For CoCuAg2 (Pmm2), the pressure is changed until the maximum atomic spin moment is 1.56 μB, within 0.01 μB. All runs are done with PBE in GPAW 26.7.0. The crystal structures were relaxed beforehand with another method, PBEsol. Only the values 0, 3, 6, 9 and 12 GPa can be sampled in the calculations.

The first run, at 0 GPa, gives 1.63 μB.

Run one used the outermost setting, and the value came out too high. The remaining settings are all on one side. The search moved to 3 GPa. This run gave 1.60 μB.

The last two runs, joined by a straight line, point to about 7.0 GPa. At 6 GPa, the nearest available setting, the result is 1.58 μB.

A linear estimate from the last two runs puts the target near 9.0 GPa. The closest setting is 9 GPa. It gives 1.56 μB.

This is within the tolerance of the target. The search ends here.